For Ni3Ge (Cu3Au type), we searched for the pressure that brings the mean nearest-neighbour distance to 2.4744 Å, allowing a deviation of 0.0010 Å, using PBEsol as implemented in GPAW 26.7.0. Runs are available at 0, 2, 4, 6 and 8 GPa and at no other settings.

At 0 GPa, the starting point, the result is 2.4950 Å.
The value so far is too high. Since pressure usually brings the atoms closer together, the next run moved to 4 GPa, which gave 2.4805 Å.
The linear estimate based on the last two runs is about 5.7 GPa. Running at 6 GPa, the nearest setting on offer, gives 2.4738 Å.
That result lies within the tolerance, and no further runs were needed. The search took three runs in total.